Target: a change in volume per atom of -5.027 % for ZnPbTe2 (P-6m2), within 0.300 %. Variable: pressure. Method: PBE+D3(BJ) in VASP. The available settings are limited to 0.5, 1, 1.5 and 2 GPa.

Run 1 at 2 GPa yields -9.237 %. The first run used the setting at one end of the range, and its value came out too low. That leaves only the settings on one side, so 1 GPa is tried next. It gives -4.957 %. This meets the target. Result: 1 GPa, -4.957 %, after two runs.